Among 12 crystals of space group P4/mmm, one with an elastic constant C11 of 192 GPa ± 10 GPa is to be found. SevenNet-l3i5 calculations in SevenNet are made for one candidate at a time.

For reference, mean nearest-neighbour distance is listed below for all candidates, taken from calculations made earlier.

```
candidate,mean nearest-neighbour distance (Å)
CsKSn2Cl6,3.02
LaLuAl2O6,2.02
Ti2TaAl3,2.84
SrCaSn2O6,2.21
CsLaBi2O7,2.26
BaZn4Si3,2.66
HfVNi2,2.59
TiNbAl5Co,2.71
Sr2ScNbO6,2.16
Co5Si3Ge2,2.42
HfWCN,2.16
Y2TiAlO6,2.02
```

For crystals of space group P4/mmm, earlier results indicate that the elastic constant C11 is mostly lower when the mean nearest-neighbour distance is larger. This trend was applied when selecting candidates. Sr2ScNbO6 is calculated first, and its elastic constant C11 comes out as 303 GPa. With the result above the target, Co5Si3Ge2 is calculated next, as its mean nearest-neighbour distance of 2.42 Å is larger. This yields 211 GPa. The linear estimate from the last two results is a mean nearest-neighbour distance of about 2.47 Å. The remaining candidate nearest to that is HfVNi2, at 2.59 Å, and it gave 189 GPa. The search is complete at this point. The crystal sought is this one, found after three runs.